### Screening crystals that contain manganese for a target net spin moment per atom

The question addressed is which of 11 crystals that contain manganese reaches a net spin moment per atom of 0.47 μB, within 0.04 μB. The net spin moment per atom is obtained candidate by candidate from r2SCAN calculations in VASP 6.6.1. The calculations were performed on structures that had been relaxed with PBEsol beforehand. Values of the density of states near the Fermi level from earlier calculations are listed below for all candidates.

| candidate | structure | DOS within 0.2 eV of the Fermi level (states/eV per atom) |
|---|---|---|
| MnCo4Ni3 | P-4m2 | 0.67 |
| Na2Mn2AsP | P4mm | 0.51 |
| Mn3Ge | Cu3Au type | 0.83 |
| MnFe6Ge | P4/mmm | 0.74 |
| Mn5FeSn2 | Amm2 | 0.79 |
| BaMnSbF | P4/nmm | 0.43 |
| MnFeW4B4 | P4/m | 0.32 |
| Mn2CoNiGe2 | P-6m2 | 0.53 |
| Mn2Co3Pd | P3m1 | 0.89 |
| Mn2CoIr | C2/m | 1.07 |
| Mn3Ni2AgP3 | Amm2 | 0.66 |

In earlier results for crystals that contain manganese, the crystals with a higher density of states near the Fermi level mostly also have a larger net spin moment per atom. The search makes use of this.

1. The first calculation, for Na2Mn2AsP, gives 0.77 μB.
2. The value is above the target. A lower density of states near the Fermi level is therefore sought, and BaMnSbF (0.43 states/eV per atom) is calculated next, giving 1.12 μB.
3. Contrary to expectation, the result for BaMnSbF moves away from the target. Since the density of states near the Fermi level does not account for everything, the search is continued. As the result exceeds the target, the next candidate should have a lower density of states near the Fermi level. MnFeW4B4, at 0.32 states/eV per atom, is chosen and yields 0.45 μB.

It is thus the crystal that was sought, and the search ends here.